# Which of the crystals that contain gold has the required maximum zone-centre phonon frequency without LO shift?

Here we search 12 crystals that contain gold for a maximum zone-centre phonon frequency without LO shift of 1811.59 cm⁻¹, allowing 20.00 cm⁻¹ either way. Every calculation is a PW91 run in SIESTA 5.4.2, made for one candidate before moving on.

The mean atomic mass of each candidate is already known and is given in the table below.

| candidate | structure | mean atomic mass (u) |
|---|---|---|
| Cs2AuPtH6 | Fm-3m | 66 |
| Cu3AuSn4 | C2/m | 108 |
| Ni3AuSn4 | P2/m | 106 |
| AuPd3 | Cu3Au type | 129 |
| Au5Sb | R32 | 184 |
| InAu2 | P6_3/mmc | 170 |
| InAuP2 | P-4m2 | 93 |
| Au4NF | P-43m | 137 |
| Ag3Au | Cu3Au type | 130 |
| Au5Bi | R32 | 199 |
| ScAu2 | I4/mmm | 146 |
| TiAu | CsCl type | 122 |

Previous results for crystals that contain gold suggest that a higher mean atomic mass generally accompanies a lower maximum zone-centre phonon frequency without LO shift. The choice of candidate is guided by this.

We begin with TiAu, and its maximum zone-centre phonon frequency without LO shift is found to be 128.66 cm⁻¹.

That is too low, so we turn to a crystal with a lower mean atomic mass: Cs2AuPtH6, whose mean atomic mass is 66 u. It gives 1801.46 cm⁻¹.

This is the crystal we were looking for, so the search ends here.